The aim is to locate the pressure for which TaNbO4 (Pmmm) has a mean nearest-neighbour distance of 2.0004 Å, accurate to 0.0010 Å, and MACE 0.3.16 calculations at the MACE-MPA-0 level serve this purpose. Calculations are available only at 0, 3, 6 and 9 GPa, so the answer has to be drawn from these settings.

The first run, at 0 GPa, gives 2.0169 Å.

The result so far was too high, and since pressure usually brings the atoms closer together, the next run used 3 GPa, which gave 2.0083 Å.

Drawing a straight line through the last two points suggests roughly 5.8 GPa, so the run is made at the nearest setting, 6 GPa, which yields 2.0004 Å.

The result is therefore close enough to the target, and the search concluded after three runs.